We search 8 crystals that contain selenium for a crystal whose density is 4.027 g/cm³ to within 0.090 g/cm³. Each candidate is calculated separately with LDA, using GPAW 26.7.0.

The following table lists the candidates together with their known mean atomic mass.

```
candidate	structure	mean atomic mass (u)
Zn3Te2Se	P3m1	88
LiIn2AgSe4	I-4	83
Zn2InAgSe4	Pm	84
InTlSe2	I4/mcm	119
CaPd5Se	P4/mmm	93
Be4Se3S	P-43m	38
Cd2SeS	R3m	84
K2Pb2Se5	C2/c	99
```

The choice is guided by earlier results for crystals that contain selenium, in which a higher mean atomic mass mostly goes with a higher density.

We start with Zn3Te2Se, which gives 5.885 g/cm³. The value is too high. LiIn2AgSe4, whose mean atomic mass is lower at 83 u, comes next and gives 5.369 g/cm³. This is too high, so we move to a crystal with a lower mean atomic mass: Be4Se3S, with 38 u. It gives 4.008 g/cm³. This crystal meets the target within the tolerance, and no further candidates need to be checked.